The question is which of 14 crystals that contain antimony has a formation energy of -0.3315 eV/atom, within 0.0800 eV/atom. The formation energy is calculated with PBE in GPAW 26.7.0, one candidate at a time.

Known mean atomic masses of the candidates:

| candidate | mean atomic mass (u) |
|---|---|
| GeSnSb4S8 (P1) | 66.78 |
| Ga4InSb2As3 (Cm) | 86.20 |
| Ru3Sb (Cu3Au type) | 106.24 |
| Ga2BiSb (I-42d) | 117.55 |
| MnCrSb2 (P-3m1) | 87.61 |
| AlGaInSb3 (P3m1) | 96.13 |
| GaGeSnSb3Te8 (Pm) | 117.65 |
| CsSbH2O4 (P2_1) | 40.09 |
| KSbP2O8 (R-3) | 29.23 |
| AgSbTe2 (R-3m) | 121.21 |
| AlGa2SbAs2 (P1) | 73.01 |
| Li4Cu2GeSb (P-4m2) | 43.66 |
| Cs3Sb2Br9 (P-3m1) | 97.24 |
| Ba2Sb2O5 (P2_1/c) | 66.46 |

Earlier results cover crystals that contain antimony. Within this group, the formation energy is mostly higher when the mean atomic mass is higher. This trend guides the next choice.

1. First, GaGeSnSb3Te8 is tried. Its formation energy is -0.0557 eV/atom.
2. Too high. The next pick is Ru3Sb, whose mean atomic mass is lower, at 106.24 u. It gives 0.2990 eV/atom.
3. Against expectation, Ru3Sb moved the result away from the target. The mean atomic mass does not explain everything. Since the value is too high, MnCrSb2 follows. Its mean atomic mass of 87.61 u is lower. The calculation gives 0.0396 eV/atom.
4. A straight line through the last two results puts the target at a mean atomic mass of about 60.96 u. Among those left, Ba2Sb2O5 comes nearest, at 66.46 u. It gives -2.0166 eV/atom.
5. The target should lie near a mean atomic mass of 83.79 u, by a straight line through the last two results. Ga4InSb2As3 has 86.20 u, the nearest value left. The calculation gives -0.2440 eV/atom.
6. The last result is too high. A crystal with a lower mean atomic mass is next. This is AlGa2SbAs2, with a mean atomic mass of 73.01 u. It gives -0.2988 eV/atom.

Its value meets the target of -0.3315 eV/atom within the tolerance. The search stops with this crystal.